In this example, runs with PBEsol in VASP 6.6.1 are made at different settings of share of As replaced by P until the lattice parameter b of Al3Ga2InAs6 (Cm) lies within 0.010 Å of 6.891 Å. Only the settings 0, 33.3, 50, 75 and 100 % can be computed.

Starting at 0 %, the calculation gives 7.031 Å. An extreme setting was used first, and the value it produced is above the target. Because no setting lies further out, the search proceeds inward to 33.3 %, which gives 6.938 Å. A straight line through the last two points puts the target near 50 %. We run at 50 %, the nearest available setting, and obtain 6.896 Å. The target is reached within the tolerance after three runs, and the search ends here.